Selecting from crystals that contain germanium by maximum zone-centre phonon frequency without LO shift

The search covers 11 crystals that contain germanium and looks for a maximum zone-centre phonon frequency without LO shift of 740 cm⁻¹ ± 40 cm⁻¹. Each candidate gets its own PET-MAD-S 1.6 calculation in UPET 0.3.1. From earlier calculations, the candidates have the following volumes per atom:

```
candidate	volume per atom (Å³)
W2MoSi3Ge3 (Cm)	14.161
ZnAg2GeH8 (P3m1)	13.640
GePb3C6 (Cm)	17.006
Li2MgGe2Sn (R3m)	21.101
TiNbGeC (R3m)	13.865
LaPt2GePb (Pmm2)	21.812
ZrSi4Ge4C (Cm)	19.694
GeBi2Te2Se2 (R3m)	28.903
Pt2SiGe (P2_1/m)	15.819
Ge2PbTe3 (P-3m1)	29.406
Ti4Ge3C (P-43m)	20.976
```

In crystals that contain germanium, a larger volume per atom usually comes with a lower maximum zone-centre phonon frequency without LO shift, according to earlier results. The search relies on this.

The first candidate is Li2MgGe2Sn, with a maximum zone-centre phonon frequency without LO shift of 321 cm⁻¹. The value is too low. Next comes GePb3C6, with a smaller volume per atom of 17.006 Å³, and it gives 1272 cm⁻¹. A linear estimate points to a volume per atom of roughly 19.297 Å³. The closest remaining candidate is ZrSi4Ge4C, with 19.694 Å³. It yields 742 cm⁻¹. This crystal meets the target of 740 cm⁻¹. The search ends after three runs.